The question here is which strain along [001] under uniaxial stress brings the transverse strain of ZrHf3O8 (P-42m) to -0.166 % within 0.020 %. It is answered with PET-MAD-S 1.6 calculations in UPET. The choice is limited to -2, -1, +1 and +2 %, because runs were possible only at these settings.

We start at -1 %, which gives 0.104 %.

Up to this point the value was too high. It is known that a crystal that is stretched in one direction usually shrinks across it, so the search moved to +2 % and obtained -0.203 %.

The runs at -1 % and +2 % enclose the target, so we continue at +1 % in between. This gives -0.106 %.

The neighbouring settings +1 % and +2 % gave results on either side of -0.166 %, but neither came within the tolerance. The closer of the two was +2 %, with -0.203 %. A straight line between the two results reaches -0.166 % at about +1.6 %.